## Pressure as a control on the lattice parameter a of KScTi2O6 (Pmm2)

Which pressure gives KScTi2O6 (Pmm2) a lattice parameter a of 3.32 Å, within 0.01 Å? We answer this with PBEsol calculations in VASP. Here the calculation accepts only a few settings, namely 0, 5, 10 and 15 GPa.

The first run, at 15 GPa, gives 3.26 Å.

So far the result is too low. We know that pressure usually shortens the lattice parameters. This points us to 10 GPa, and the run there gives 3.30 Å.

We are moving toward the target, but too slowly. A run further on, at 5 GPa, gives 3.35 Å.

The search ends without a match. Between the neighbouring settings 5 GPa and 10 GPa the result crosses 3.32 Å, yet both miss the tolerance. 10 GPa gives the nearest value, 3.30 Å, and the crossing lies at about 8.0 GPa by linear interpolation.